Search for the share of S replaced by Se that brings the elastic constant C33 of Cd2HgS3 (P3m1) to 114.32 GPa, within 1.00 GPa, using Stillinger-Weber calculations in LAMMPS. The available settings are 0, 16.7, 66.7, 83.3 and 100 %. No runs are possible between or beyond them.

The first calculation, at 66.7 %, comes out at 100.70 GPa.
Too low so far, and one run does not show which way to move. Second run at 0 %: 117.83 GPa.
A straight line through the last two runs reaches the target at about 14 %. Nearest available setting is 16.7 %, which gives 113.75 GPa.
That meets the target of 114.32 GPa within tolerance. No further runs needed.

For reference, the full list of runs, in the sequence they were done:

```
share replaced (%)  C33 (GPa)
66.7                   100.70
0                      117.83
16.7                   113.75
```